## The share of Se replaced by Te at which In2Cu2Se3S (C2) reaches a target formation energy

We look for the share of Se replaced by Te at which the formation energy of In2Cu2Se3S (C2) reaches -0.42 eV/atom within 0.01 eV/atom, and answer this with PET-MAD-S 1.6 calculations in UPET 0.3.1. The available settings are 0, 33.3, 66.7 and 100 %, and no others.

Our first run uses 0 % and returns -0.58 eV/atom. A first result below the target at the outermost setting leaves only one direction open. The search therefore turns to 66.7 % and finds -0.47 eV/atom. Drawing a straight line through the last two results, we expect the target at about 97 %. The nearest setting, 100 %, yields -0.42 eV/atom. With this value inside the tolerance, no further run is needed.

For reference, the table below collects every run from the preceding paragraphs in chronological order.

```
share replaced (%),formation energy (eV/atom)
0,-0.58
66.7,-0.47
100,-0.42
```